Calculations with PBE in VASP are used to determine the share of W replaced by Mn at which CoWP (Pnma) reaches a formation energy of −0.533 eV/atom, allowing a deviation of 0.010 eV/atom. Calculations are available only at 0, 25, 50, 75 and 100 %, so the answer can be given only in terms of these settings.

A first calculation at 75 % gives a value of −0.597 eV/atom. The value lies below the target, but one run alone cannot show which way to go, and a second run at 50 % therefore follows. It gives −0.532 eV/atom. This falls within the tolerance around the target of −0.533 eV/atom, so the search closes after two runs.